# Finding the uniaxial strain along z that gives Ag (fcc) a target volume per atom

Runs with PBE in the unnamed plane-wave code are used to find the uniaxial strain along z at which the volume per atom of Ag (fcc) equals 17.40 Å³ within 0.04 Å³. Calculations are available only at the following settings: -3, -2.5, -2, -1.5, -1, 0, +0.5, +1, +1.5, +2, +2.5 and +3 %.

The first run, at 0 %, gives 17.85 Å³. The value so far is too high. Since stretching a crystal usually gives it more volume, the next run moves to -2 %, which gives 17.49 Å³. From the last two runs, a linear estimate gives about -2.50 %. The closest available setting, -2.5 %, yields 17.40 Å³. Here the result meets the tolerance, and the search ends.